At which thickness of a hydrogen-capped film with (11-20) faces does the ionisation energy of Si2GeSn (P3m1) reach 4.8 eV, within 0.1 eV? Calculations with PBE in CP2K answer this. Calculations are available only at 4.1, 6.2, 8.2 and 10.3 Å.

At 10.3 Å, the first result is 4.6 eV.

A result that is too low at an extreme setting leaves settings on one side only. The search therefore continued with 6.2 Å. This run gave 5.1 eV.

Since the target lies between the values at 6.2 Å and 10.3 Å, the next setting is 8.2 Å. It yields 4.8 eV.

This is within the tolerance, and the search ended.